# Search among films that contain carbon for a target net spin moment per atom

This entry searches 13 films that contain carbon for a net spin moment per atom of 0.293 μB within 0.020 μB. Each candidate is calculated in turn with PBEsol in the unnamed code.

The table lists the density of states near the Fermi level of every candidate, taken from earlier calculations.

| candidate | crystal structure | film | DOS within 0.2 eV of the Fermi level (states/eV per atom) |
|---|---|---|---|
| Ti8Mn4C3O3(110) | – | 7 Å, Mn at the surface | 0.79 |
| TiCrCN(11-20) | R3m | 5.9 Å | 0.70 |
| MnCoTeC(100) | Pmn2_1 | 4.4 Å | 0.83 |
| Zr3TiW2C6(11-20) | – | 9 Å, Ti at the surface | 0.38 |
| Ti3V10Mo2C10(11-20) | – | 7 Å, Mo at the surface | 0.71 |
| Ta4V2C3(10-10) | – | 8 Å, V at the surface | 0.73 |
| Cr2GaC(10-10) | P6_3/mmc | 7.4 Å | 0.87 |
| YMn2GeC(100) | Cmcm | 7.4 Å | 0.75 |
| Ti3CrCN3(010) | Cm | 7.5 Å | 0.45 |
| Ti8Cr4C3O3(110) | – | 7 Å, Cr at the surface | 0.65 |
| NbVC2(11-20) | P-6m2 | 5.9 Å | 0.56 |
| Ti8V4C3O3(110) | – | 7 Å, V at the surface | 0.75 |
| Zr3MnCo2B3C3(100) | – | 10 Å, Mn at the surface | 0.50 |

Earlier results for films that contain carbon show that those with a higher density of states near the Fermi level mostly have a larger net spin moment per atom. This trend guides the choice of candidates, and it applies only to films that contain carbon.

TiCrCN(11-20) comes first and gives 0.000 μB. The result falls short of the target. Next is MnCoTeC(100), whose density of states near the Fermi level is higher at 0.83 states/eV per atom, and it gives 0.580 μB. This is too high, so a crystal with a lower density of states near the Fermi level is next: Ti3V10Mo2C10(11-20), with 0.71 states/eV per atom. It gives 0.085 μB. Too low: the search moves to a higher density of states near the Fermi level, choosing Ti8Mn4C3O3(110) (0.79 states/eV per atom). The result is 0.614 μB. The result exceeds the target. Next is Ta4V2C3(10-10), whose density of states near the Fermi level is lower at 0.73 states/eV per atom, and it gives 0.286 μB. This matches the target of 0.293 μB within the tolerance, so the crystal is the one looked for.